The question here is which biaxial strain in the (100) plane gives SiSn3O8 (Cmmm) a minimum direct gap of 0.652 eV, within 0.030 eV, and we settled it with BLYP calculations in VASP. All structures were relaxed with PBE before these calculations. Calculations are available only at 0, +1, +2 and +3 %, so the answer is limited to these settings.

Starting at +1 %, we obtain 0.982 eV. Since the value is too high and one run cannot tell which way to go, we checked +3 % as well and found 0.639 eV. That is close enough to the target, 0.652 eV, and the search stops here after two runs. An interpolation between the runs puts the point of exactly 0.652 eV near +2.92 %.